For Pd (fcc), the pressure giving a density of 12.28 g/cm³ (within 0.06 g/cm³) is determined by PBE calculations in the unnamed code. Only the settings -2, -1, 0, 0.9, 2.1, 9, 15, 22.5 and 30 GPa are accessible to the calculations.

The first run, at 0.9 GPa, gives 11.59 g/cm³.

As the value is too low and pressure raises the density, the next run uses 9 GPa. The result is 12.09 g/cm³.

A linear estimate from the last two runs gives about 12.08 GPa. The closest setting available is 15 GPa, which yields 12.41 g/cm³.

With the target of 12.28 g/cm³ falling between the results for the neighbouring settings 9 GPa and 15 GPa, and neither within tolerance, the search ends without a match. The best available setting is 15 GPa, giving 12.41 g/cm³. The target would be reached at about 12.56 GPa on a straight line between the two.